Search over pressure for HfNb5CN5 (P3m1). Goal: volume per atom = 11.065 Å³ within 0.020 Å³. Runs: MACE-MPA-0, MACE. Runs are available only at 0, 4, 8 and 12 GPa.

Run 1, at 0 GPa: 11.206 Å³. Because pressure lowers the volume per atom, a value that is too high calls for a step toward 4 GPa. Run at 4 GPa: 11.065 Å³. This is within the tolerance around the target of 11.065 Å³, so the search ends here after two runs.